This memo describes a search for the thickness of a film with (0001) faces at which SiO2 (P3_121) has a mean nearest-neighbour distance of 1.6037 Å, within 0.0010 Å. Each run is a calculation with SevenNet-0 in SevenNet. Only the settings 5.5, 7.4, 9.2 and 11 Å can be used for the calculations.

The first run, at 7.4 Å, gives 1.5929 Å.
The value is below the target. With only one run it is not yet clear which direction raises it, so the next run is at 9.2 Å, which gives 1.5990 Å.
The result moved toward the target but did not reach it. Continuing in the same direction, the run at 11 Å gives 1.6031 Å.
The value falls within the tolerance of the target, which completes the search in three runs.